The following question is considered: at which biaxial strain in the (0001) plane is a density of 2.130 g/cm³ obtained for MgS (P6_3mc), within 0.008 g/cm³? It is answered by calculations with PBEsol in VASP. The settings open to calculation are restricted to -3, -1.5, 0, +1.5 and +3 %.

At 0 %, the first run yields 2.076 g/cm³. The value obtained so far is too low. Since stretching a crystal usually lowers its density, the next run is made at -3 %, which gives 2.151 g/cm³. A linear estimate from the last two runs places the target at about -2.2 %. The run is therefore made at -1.5 %, the nearest available setting, and yields 2.112 g/cm³. The search ends without a setting that satisfies the tolerance. The target of 2.130 g/cm³ is enclosed by the results for -3 % and -1.5 %, two neighbouring settings, and the smaller deviation is found at -1.5 %, where the value is 2.112 g/cm³. Linear interpolation places the target at about -2.2 %.